Using the strain along [010] under uniaxial stress to reach a given uniaxial stress for TiNbN2 (C2/m)

Using Quantum ESPRESSO with PBEsol, we search for the strain along [010] under uniaxial stress at which the uniaxial stress of TiNbN2 (C2/m) equals 2.6 GPa within 0.6 GPa. Calculations can only be run at the following settings: -1.5, -0.75, +0.75 and +1.5 %.

The first run, at +1.5 %, gives 5.9 GPa. The value so far is too high. Since more stretching needs more tensile stress, the next setting should be -0.75 %, which gives -3.0 GPa. A straight line through the last two runs reaches the target at about +0.67 %. The nearest available setting is +0.75 %, which gives 3.0 GPa. The target of 2.6 GPa is met within the tolerance, and the search ends here.